I ask at which strain along [010] under uniaxial stress the mean nearest-neighbour distance of Ta2SiGe (Pmm2) reaches 2.6969 Å, within 0.0006 Å, and answer this with PBE calculations in CP2K 2026.2. I could only run calculations at 0, +0.5, +1 and +1.5 %, so the answer is restricted to these settings.

At 0 %, the first calculation yields 2.6927 Å. At this point my result was too low. It is known that stretching a crystal usually moves its atoms apart, so the next setting I chose was +0.5 %, and it yielded 2.6970 Å. The result agrees with 2.6969 Å within the tolerance, which concluded the search. In total I made two runs.